We determine the biaxial strain in the (010) plane at which HfO2 (P2_1/c) has an effective electron mass of 1.151 mₑ. The tolerance is 0.020 mₑ. Calculations use PBE as implemented in the unnamed code. Calculations are available only at -4.5, -3, -1.5 and 0 %.

We start at 0 %. This gives 1.462 mₑ. The opening run, at an extreme setting, returns too high a value. This leaves settings on one side only. With -3 %, the result is 1.092 mₑ. The results at -3 % and 0 % bracket the target. The next run uses -1.5 %, between the two. This yields 1.187 mₑ. Settings -3 % and -1.5 % are adjacent, and their results enclose the target of 1.151 mₑ. Neither is within the tolerance. The search therefore ends without a match. The nearest result is 1.187 mₑ, obtained with -1.5 %. Interpolation suggests about -2.1 %.